# The lattice parameter a of MgZnO2 (Pmmm) as a function of the share of Mg replaced by Cd

Calculations with VASP 6.6.1, using PBEsol, are employed to determine the share of Mg replaced by Cd at which the lattice parameter a of MgZnO2 (Pmmm) equals 3.0070 Å to within 0.0060 Å. Calculations are, however, available only at 0, 33.3, 66.7 and 100 %, so the answer must be drawn from these settings alone.

Starting at 33.3 %, one obtains 3.0553 Å. This is too high, and a single run does not show in which direction to proceed, so a second run is made at 100 %. It gives 3.1269 Å. The last step went the wrong way, so the next run is at 0 %, on the other side. It gives 3.0053 Å. This falls within the tolerance, and the search concludes after three runs.